**Search for a chosen formation energy among crystals of space group P3m1 that contain carbon**

A formation energy of 0.4202 eV/atom, within 0.0700 eV/atom, is sought among 12 crystals of space group P3m1 that contain carbon. Candidates are calculated one after another with optB88-vdW in CP2K 2026.2. Earlier calculations give the volume per atom of each candidate. The table below lists them.

| candidate | volume per atom (Å³) |
|---|---|
| Si3Sn2C5 | 12.8 |
| SiPb7C8 | 18.2 |
| HfW2CN2 | 10.8 |
| SiGe7C8 | 13.3 |
| NbSi3C4 | 11.5 |
| SiSn7C8 | 16.9 |
| Zr2HfCN2 | 12.4 |
| Ta2Si4Ge3C3 | 14.8 |
| Si3Ge2C5 | 11.2 |
| ZrNb3Al2C2 | 15.3 |
| Si3Ge5Pb3C | 25.4 |
| Ti7SiC8 | 11.9 |

Among crystals of space group P3m1 that contain carbon, a larger volume per atom mostly goes with a higher formation energy, according to earlier results. The search made use of this.

Si3Ge2C5 is calculated first. Its formation energy comes out as 0.0276 eV/atom. This falls short of the target. Si3Sn2C5 is chosen next, since its volume per atom of 12.8 Å³ is larger. The result is 0.3793 eV/atom. This crystal is the one sought. The search needed two runs in total.